This part looks for a crystal among 14 crystals that contain zinc whose band gap is 0.99 eV, with a tolerance of 0.10 eV. Candidates are calculated one after the other with r2SCAN, using the unnamed plane-wave code. Earlier calculations give the formation energy for every candidate, as shown in the following table.

```
candidate     structure  formation energy (eV/atom)
ScZnTlO4            R3m                      -2.055
ZnGaCuS3             Cm                      -0.799
Y2ZnPt           P4/mmm                      -0.866
Ta2ZnCdO7          Imma                      -2.452
MgZnSn2O6            R3                      -2.016
Mg5ZnAl2           Amm2                       0.017
Zn4SiSnO8         F-43m                      -1.864
Zn4CdTe4Se         R-3m                      -0.294
ZrZnCu2Se4        I-42m                      -0.765
LaZnSbO          P4/nmm                      -1.944
Mg3ZnSe4          P-43m                      -1.300
ZrZn2       cubic Laves                      -0.326
MgZn2O3            Imm2                      -2.032
ZnCu          CsCl type                      -0.103
```

Among crystals that contain zinc, the band gap has mostly been found to decrease as the formation energy becomes higher in earlier results, so this helped decide which candidate to try next. Starting with ZnCu, the band gap comes out as 0.00 eV. The value is too low. The next choice is therefore ZnGaCuS3, which has a lower formation energy of -0.799 eV/atom, and its result is 0.95 eV. This matches the target of 0.99 eV within the tolerance, so the search among the crystals ends here.